# Search of crystals of two elements for a set value of density

Which of 17 crystals of two elements has a density of 8.950 g/cm³, within 0.500 g/cm³? To answer this, the density is calculated for one candidate at a time with r2SCAN in VASP.

The search is guided by the mean atomic mass, known for all candidates and given below.

```
candidate     structure  mean atomic mass (u)
Ti3Al        Cu3Au type                    43
Ge11Sn             P3m1                    76
Ge3As4            I-43d                    74
In2Ge      antifluorite                   101
VRe           CsCl type                   119
Si11Sn             P3m1                    36
Li3P           P6_3/mmc                    13
TaMo2         CdI2 type                   124
ZrGa3            I4/mmm                    75
Zn2Ag          P6_3/mmc                    80
AlN             WC type                    20
Li3N             P6/mmm                     9
RhPb          CsCl type                   155
CaF2             Pmc2_1                    26
TaCu             P4/nmm                   122
ErAs          rock salt                   121
ZnSn3          P6_3/mmc                   105
```

Among crystals of two elements, a higher mean atomic mass has mostly gone with a higher density in earlier results, and the choice of candidates is guided by this. The search starts with CaF2, which gives 3.049 g/cm³. That falls short, so the next candidate is Zn2Ag, with a higher mean atomic mass of 80 u. The calculation gives 8.780 g/cm³. This crystal matches the target within the tolerance and is the one sought.